## Finding the strain along [1-100] under uniaxial stress at which Zr3CN2 (P-3m1) reaches a target density

At what strain along [1-100] under uniaxial stress does Zr3CN2 (P-3m1) reach a density of 7.078 g/cm³, within 0.004 g/cm³? Calculations with PBEsol in Quantum ESPRESSO 7.5 can answer that, as follows. Only the following settings can be run: 0, +0.75, +1.5 and +2.25 %.

Starting at 0 %, the calculation gives 7.165 g/cm³.

The value so far is too high. Since stretching a crystal usually lowers its density, the next setting to try is +0.75 %, which gives 7.137 g/cm³.

A linear estimate based on the last two runs suggests +2.33 %. The closest setting is +2.25 %, and the calculation there gives 7.081 g/cm³.

This result is close enough to 7.078 g/cm³, and the search ends after three runs.